The question here is at which pressure the lattice parameter a of Ti2TaSnSe8 (P2/m) reaches 6.4496 Å, within 0.0050 Å. We answer it with r2SCAN+D3(BJ) calculations in VASP 6.6.1. Runs can only be done at the following settings: 0, 1, 2 and 4 GPa.

We start at 1 GPa and get 6.4222 Å.

Given that pressure usually shortens the lattice parameters, and with the last value too low, the search moves on to 0 GPa. That run gives 6.4518 Å. That lands within the tolerance, so we are done after two runs.